Calculations with PBEsol in GPAW are used to find the biaxial strain in the (0001) plane at which the band gap of B6P (R-3m) equals 2.456 eV to within 0.007 eV. The available settings are limited to -1.2, 0, +1.2 and +2.4 %, and no runs are possible in between.

Starting at 0 %, the result is 2.389 eV. Since the value is too low and one run does not show the trend, the next run is at +1.2 %. Result: 2.338 eV. The last two runs, joined by a straight line, point to roughly -1.6 %. Run at -1.2 %: 2.451 eV. The search ends here, since the result is close enough to the target. Total: three runs.

The runs described above are listed below in the order in which they were carried out.

\begin{tabular}{lr}
\hline
strain (\%) & band gap (eV) \\
\hline
0 & 2.389 \\
1.2 & 2.338 \\
-1.2 & 2.451 \\
\hline
\end{tabular}